The question is which of 9 crystals that contain mercury has an effective hole mass of 0.369 mₑ, within 0.010 mₑ. I calculate the effective hole mass with PBE in VASP, one candidate at a time. We already have the minimum direct gap for every candidate from earlier calculations. They are:

| candidate | minimum direct gap (eV) |
|---|---|
| Ca2CdHgS4 (P3m1) | 0.88 |
| MgZn3HgS5 (R3m) | 0.93 |
| Be2CdHgSe4 (P3m1) | 0.60 |
| ZnCd4HgS6 (Cm) | 0.79 |
| InHgAsS3 (Cc) | 0.96 |
| Mg5HgTe4Se2 (P3m1) | 0.65 |
| CaZn2HgS4 (P3m1) | 0.99 |
| Mg2ZnHgTe4 (R3m) | 0.57 |
| Be2HgS3 (P6_3mc) | 1.05 |

I let earlier results for crystals that contain mercury guide the choice. In those, the effective hole mass is mostly larger where the minimum direct gap is larger.

For Be2CdHgSe4, the first candidate, the effective hole mass comes out at 0.265 mₑ. The value is too low. Next is ZnCd4HgS6, with a larger minimum direct gap of 0.79 eV, and it gives 0.256 mₑ. The value for ZnCd4HgS6 moves away from the target, which shows that the minimum direct gap is not the whole story. Since the result lies below the target, I pick InHgAsS3, whose minimum direct gap is larger at 0.96 eV. It gives 0.588 mₑ. A linear estimate places the target at a minimum direct gap near 0.85 eV. Among the remaining crystals, Ca2CdHgS4 with 0.88 eV is closest. It gives 0.369 mₑ. It falls within the tolerance, so this crystal is the one, found after four runs.